To find out which share of Si replaced by Ge gives Si5SnN8 (Pm) a band gap of 2.8 eV, within 0.1 eV, we carry out a series of LDA calculations in CP2K. Calculations are available only at the following settings: 0, 40, 60, 80 and 100 %.

The first run, at 100 %, gives 2.2 eV.

The opening run was placed at the edge of the range of settings. Its result fell short of the target, which leaves only the settings on one side to explore. Moving to 80 % gives 2.5 eV.

A linear estimate from the last two points puts the target near 60 %, so we run at 60 %, the closest setting, and obtain 2.7 eV.

With that, the target is met within the tolerance, and the search ends.